**Strain along [11-20] under uniaxial stress as a route to a target uniaxial stress in ZnTe (wurtzite)**

This search looks for the strain along [11-20] under uniaxial stress at which the uniaxial stress of ZnTe (wurtzite) equals −1.37 GPa, to within 0.10 GPa. All runs are done with HSE06 in VASP. Runs can only be done at -2, -1, +1 and +2 %.

The search starts at +2 %. The result is 1.24 GPa. The current result is too high, and more stretching needs more tensile stress. The search therefore continues with −1 %, which gives −0.66 GPa.

A straight line through the last two points crosses the target at about −2.1 %. Of the available settings, −2 % is nearest. It gives −1.35 GPa. This result is close enough to the target, so no further run is needed.